## HgH4C3I2N (P-1): finding the pressure that gives the wanted density

We want the density of HgH4C3I2N (P-1) to be 4.932 g/cm³, give or take 0.070 g/cm³. The setting we change is the pressure. Each run is an rVV10 calculation in the unnamed plane-wave code. Only a fixed set of settings can be run: 0, 2, 4 and 8 GPa.

The first try is at 4 GPa, and it gives 5.207 g/cm³.

With the value too high, we look to what we know: pressure raises the density. This points to 2 GPa, which gives 4.884 g/cm³.

This is close enough to the target of 4.932 g/cm³, and we stop after two runs.

If we interpolate between the runs, the value hits exactly 4.932 g/cm³ at about 2.30 GPa.